The question addressed here is which of 15 crystals of four elements reaches a transverse speed of sound of 2.719 km/s, with a tolerance of 0.080 km/s. It is answered by calculating the transverse speed of sound with PET-OMat-S in UPET 0.3.1, candidate by candidate. The following table lists the candidates together with their mean atomic mass, which is already known.

```
candidate            mean atomic mass (u)
La2Pt2SiGe (Pmm2)                  128.12
FeCuBC (Amm2)                       35.55
ZnBeTeS (Cm)                        58.51
Ba2TaRuO6 (Fm-3m)                   65.27
ScTaFeCo (P4mm)                     85.17
Ti2TaVSi4 (Pmm2)                    55.00
AlGa3SbAs3 (P3m1)                   72.83
ZrV2CN2 (Imm2)                      38.86
La2CrFeO6 (Fm-3m)                   48.17
ZrZnAl2N4 (Pm)                      33.32
In2Co6CN (Fm-3m)                    60.93
Sc2Al3GaN6 (C2/m)                   27.05
TaNbV2Se8 (P-1)                     83.96
MnFeCo6Si8 (R3)                     43.07
Al6CoPtRu4 (P4/mmm)                 68.35
```

The search is guided by earlier results for crystals of four elements: in these, a higher mean atomic mass is mostly accompanied by a lower transverse speed of sound. Calculated first, Sc2Al3GaN6 gives a transverse speed of sound of 5.712 km/s. Too high, so ScTaFeCo is tried next, with a higher mean atomic mass of 85.17 u. Its result is 2.715 km/s. With this result inside the tolerance, the crystal sought has been found after two runs.